Which of the crystals that contain niobium has the wanted formation energy

We have 14 crystals that contain niobium and want one whose formation energy is -1.422 eV/atom, plus or minus 0.100 eV/atom. One candidate at a time, we calculate it with r2SCAN in VASP. We can start from what earlier calculations tell us, namely the volume per atom of each candidate:

```
candidate	volume per atom (Å³)
LaNbO4 (P2/c)	13.8
Hf2NbAlN4 (I-4m2)	10.7
K2NbAgS4 (Fddd)	27.9
Ba2NbO4 (I4/mmm)	16.1
Ti2NbW3N6 (P3m1)	10.1
Nb2W3 (I4/mmm)	16.6
Zr2TiNbN2 (Amm2)	14.5
TaNbAsP (Pc)	16.7
Ta3Nb3Al4 (Amm2)	16.9
Hf3TiNb2N6 (P-3m1)	11.0
YNbO4 (Cmmm)	13.3
TaNb3N4 (Pmm2)	10.9
ZrNbIr2 (Amm2)	17.3
NbSiAs (P4/nmm)	16.2
```

The choice is guided by earlier results for crystals that contain niobium, in which a larger volume per atom mostly came with a higher formation energy. Let's begin with Hf2NbAlN4. Its formation energy is -1.542 eV/atom. The value is below the target, so we move to TaNb3N4, with its larger volume per atom of 10.9 Å³. It gives -1.376 eV/atom. That is within the tolerance, so this crystal is the one we were looking for, found after two runs.